There are 12 crystals of four elements to choose from. The target is an entropy at 298 K of 29.8 J/(K·mol of atoms), with a tolerance of 0.6 J/(K·mol of atoms). The candidates are calculated one after another with PBEsol in VASP. Earlier calculations give the volume per atom for every candidate. We collect them in the following table.

| candidate | structure | volume per atom (Å³) |
|---|---|---|
| LiMgRhSn | F-43m | 15.969 |
| AlGaCu2Se4 | I-4 | 21.431 |
| Cs2AgSbCl6 | Fm-3m | 29.492 |
| Hf4Ni4GeSn3 | P-43m | 17.777 |
| Al2GaSb2P | P3m1 | 25.932 |
| ZnAlInSe4 | I-4 | 24.922 |
| ZnCu2GeS4 | I-42m | 18.201 |
| AlBSbN | R3m | 14.425 |
| MgCdSeS | P3m1 | 25.346 |
| SrAlGeH | P3m1 | 18.765 |
| ScAlIn2N4 | Cmmm | 11.267 |
| Mg4NiAg3Sb4 | P-43m | 21.347 |

The choice of candidate follows earlier results. For crystals of four elements, the volume per atom and the entropy at 298 K mostly rise together. The first candidate is Mg4NiAg3Sb4. Its entropy at 298 K comes out as 36.6 J/(K·mol of atoms). This result is too high. So the next candidate should have a smaller volume per atom. I chose Hf4Ni4GeSn3, with a volume per atom of 17.777 Å³. It gives 32.5 J/(K·mol of atoms). From the last two results, a straight line points to a volume per atom near 15.426 Å³. Among those left, LiMgRhSn has the closest value, 15.969 Å³. The calculation gives 30.4 J/(K·mol of atoms). With 30.4 J/(K·mol of atoms), LiMgRhSn is a match. In total, three runs were made.